Here, 13 crystals that contain nitrogen are candidates, and the task is to find one whose transverse speed of sound is 3.10 km/s, within 0.10 km/s. Transverse speed of sound is calculated for each in turn with PET-MAD-S 1.6 in UPET.

The mean atomic mass of each candidate is already known and is listed below.

| candidate | structure | mean atomic mass (u) |
|---|---|---|
| Ti2Mo2CN | Imm2 | 52.28 |
| Nb6CN2 | P312 | 66.38 |
| Ga2InAsN2 | P3m1 | 59.53 |
| Sc4InN5 | I4/m | 36.47 |
| ScGa5N6 | P3m1 | 39.80 |
| Sc4AsN3 | Cm | 37.10 |
| TaN | rock salt | 97.48 |
| TiNbN2 | Pmm2 | 42.20 |
| Ga3In2N5 | C2 | 50.88 |
| ScInN2 | Pna2_1 | 46.95 |
| Si5PbN8 | Pm | 32.83 |
| YIn4N5 | R-3m | 61.82 |
| Al2Ga3InN6 | P31m | 38.50 |

Guiding the choice here is a trend from earlier results for crystals that contain nitrogen, in which a higher mean atomic mass mostly comes with a lower transverse speed of sound. First, TaN is calculated, giving 1.97 km/s. Too low. Next comes YIn4N5, whose mean atomic mass is lower at 61.82 u, and it gives 3.54 km/s. Using a straight line through the last two results, the target mean atomic mass is about 71.81 u. Among the remaining candidates Nb6CN2 is closest, at 66.38 u, and yields 3.19 km/s. This is within the tolerance of the target, so this crystal is the one sought.